## The biaxial strain in the (11-20) plane at which GaAlN2 (R3m) reaches a target band gap

We want to find the biaxial strain in the (11-20) plane at which the band gap of GaAlN2 (R3m) reaches 2.19 eV, within 0.03 eV. To answer this, we run calculations with PBE+D3(BJ) in Quantum ESPRESSO. The crystal structures come from an earlier relaxation with PBEsol. The calculations are possible at 0, +1, +2 and +3 % and at no other setting.

The first run, at 0 %, gives 2.73 eV. I start at one end of the range, and the result is too high. This leaves settings on one side only. With +1 %, the value becomes 2.55 eV. We fit a straight line to the last two runs and find the target at roughly +3.0 %. Running at +3 %, the nearest available setting, gives 2.17 eV. This lies within the tolerance of the target, so the search ends after three runs.